**How share of Cu replaced by Fe controls the density of states near the Fermi level of Cu2AgSn (P2_1/m)**

The task: find the share of Cu replaced by Fe at which the density of states near the Fermi level of Cu2AgSn (P2_1/m) comes to 0.33 states/eV per atom, within 0.02 states/eV per atom. The runs use LDA in the unnamed plane-wave code. For this search, the available settings are 0, 6.25, 12.5 and 25 %. Values in between cannot be calculated.

Run one is at 0 %. It yields 0.25 states/eV per atom.
Because the first run sat at the end of the range and came out too low, only one side can be searched. 6.25 % is tried next. It yields 0.32 states/eV per atom.
This is within the tolerance. The search ends.